The question is which of 14 crystals of space group R-3m has a Fermi velocity of 5.923 ×10⁵ m/s, within 0.200 ×10⁵ m/s. We calculate the Fermi velocity one candidate at a time, with PBEsol in GPAW. Before these calculations, the structures had been relaxed with a different method, PBE.

The following table shows the mean atomic mass, which is known for every candidate.

| candidate | mean atomic mass (u) |
|---|---|
| RuMoN2 | 56 |
| Cd2AsBr | 95 |
| NiAg | 83 |
| HfAlC2 | 57 |
| AgPt | 151 |
| TiMoC2 | 42 |
| HfTaC2 | 96 |
| Co2SO | 41 |
| TiWC2 | 64 |
| HgSbS2 | 97 |
| VCdN2 | 48 |
| HgAsSe2 | 108 |
| Mn2TeS | 67 |
| Al2TeN | 49 |

For crystals of space group R-3m, earlier results suggest that where the mean atomic mass is higher, the Fermi velocity is mostly higher as well. That points us toward the next candidate.

For HfTaC2, the first candidate, the Fermi velocity is 7.365 ×10⁵ m/s.

Since the value is too high, we pick a candidate with a lower mean atomic mass. That is NiAg, at 83 u, which yields 3.279 ×10⁵ m/s.

Treating the last two results as lying on a straight line, we expect the target near a mean atomic mass of 91 u. We take Cd2AsBr, whose mean atomic mass of 95 u is closest, and get 5.817 ×10⁵ m/s.

With this crystal the target of 5.923 ×10⁵ m/s is met, and the search ends after three runs.